At which biaxial strain in the (001) plane does the volume per atom of Na9Ga4 (Cmcm) come to 26.309 Å³, give or take 0.070 Å³? We answer this with PBEsol runs in the unnamed plane-wave code. The available settings are limited to 0, +1, +2 and +3 %, and the answer must be sought among these.

The first run, at 0 %, gives 25.818 Å³.
The value so far is too low. Since stretching a crystal usually gives it more volume, the next run uses +2 %, which gives 26.794 Å³.
A straight line through the last two runs hits the target at about +1.0 %. The nearest available setting is +1 %, which gives 26.299 Å³.
Close enough to 26.309 Å³, so we're done.